**Finding the pressure that gives AlGaIn2S6 (P-6m2) a chosen minimum direct gap**

At what pressure does the minimum direct gap of AlGaIn2S6 (P-6m2) come to 1.51 eV, give or take 0.01 eV? This search answers the question with HSE06@PBE calculations run in GPAW 26.7.0. The structures were not relaxed with the method used for these calculations. They come from an earlier relaxation with PBEsol. Runs are available at 0, 1, 2 and 3 GPa and at no other settings.

The first run, at 0 GPa, gives 1.28 eV.

With the starting setting at the edge of what is available and its result below the target, the search can only proceed in one direction. It moves to 2 GPa, where the calculation returns 1.44 eV.

A straight line through the last two runs reaches the target at about 2.9 GPa. The nearest available setting is 3 GPa, which gives 1.51 eV.

That is within the tolerance, and the search stops here, after three runs in total.